### Selecting a crystal by density from crystals of space group P-3m1 that contain selenium

Among 8 crystals of space group P-3m1 that contain selenium, one with a density of 6.79 g/cm³, within 0.10 g/cm³, was sought by calculating candidates in sequence with SIESTA and PBE. The mean atomic mass of each candidate is already known and is listed below.

| candidate | mean atomic mass (u) |
|---|---|
| La2SeO2 | 77.8 |
| Mg6Te5Se | 71.9 |
| BaAg2Se2 | 102.2 |
| HgPt2Se3 | 137.9 |
| HgPd2Se3 | 108.4 |
| Ni2HgSe3 | 92.5 |
| Ag3Bi2SbSe6 | 111.4 |
| Sc2GaInSe6 | 74.8 |

Earlier results for crystals of space group P-3m1 that contain selenium show that those with a higher mean atomic mass mostly have a higher density, and I used this to guide the choice. A first calculation for HgPd2Se3 gave 8.38 g/cm³. As the result was above the target, the next candidate needed a lower mean atomic mass. Ni2HgSe3, with 92.5 u, gave 7.96 g/cm³. This is too high, so I turned to a crystal with a lower mean atomic mass: Sc2GaInSe6, whose mean atomic mass is 74.8 u. It gave 4.65 g/cm³. With the result too low, a higher mean atomic mass was called for, and La2SeO2 (77.8 u) came next, giving 6.11 g/cm³. I found no crystal that meets the target of 6.79 g/cm³. Judging by the values obtained and by the rule used to choose candidates, the sought crystal would have a mean atomic mass from 77.8 u to 92.5 u. None of the candidates not yet computed lies in this interval. Of those computed, La2SeO2 came closest, with 6.11 g/cm³.